Here the pressure serves as the setting to be tuned. The goal is a lattice parameter a of 27.12 Å for ZrSiC2 (Cm), within 0.01 Å, as calculated with PET-OMat-S in UPET. Runs could be carried out at 0, 1.5, 3 and 6 GPa and at no other setting.

At 0 GPa, the result is 27.18 Å. The last result was too high. The correction follows from the fact that pressure usually shortens the lattice parameters. The next run was made at 3 GPa. This gave 27.05 Å. The last two runs suggest, by a linear estimate, a setting of about 1.4 GPa. The closest available one is 1.5 GPa. It gives 27.12 Å. The result meets the target of 27.12 Å within the tolerance. No further run is needed, and the search ends after three runs.